Which of 14 crystals of space group P3m1 has a volume per atom of 25.2 Å³, within 0.9 Å³? We calculate the volume per atom with PET-MAD-S 1.6 in UPET 0.3.1, one candidate at a time. The table gives the known mean atomic mass of each candidate.

| candidate | mean atomic mass (u) |
|---|---|
| AlGaAg2Te4 | 102.9 |
| GaAl3N4 | 25.8 |
| Cd4TeSeS2 | 90.0 |
| CdSnTeSe | 109.4 |
| YAlGa2N4 | 38.9 |
| GaSbN2 | 54.9 |
| Ga5InSb4As2 | 91.7 |
| InCuSe2 | 84.1 |
| HgSnPbSe3 | 127.2 |
| Al2In4PN5 | 51.2 |
| BaAlGeH | 59.5 |
| HgSiBi2 | 161.7 |
| Si5Sn3 | 62.1 |
| Zn2Be2SeS3 | 40.5 |

Earlier results for crystals of space group P3m1 show a trend: the mean atomic masses and volumes per atom mostly rise together. This trend steers the choice of the next candidate.

We start with CdSnTeSe. Its volume per atom comes out as 34.2 Å³.

The value is too high. Next comes Si5Sn3, with a lower mean atomic mass of 62.1 u, and it gives 25.4 Å³.

This is the crystal sought. The search takes two runs in all.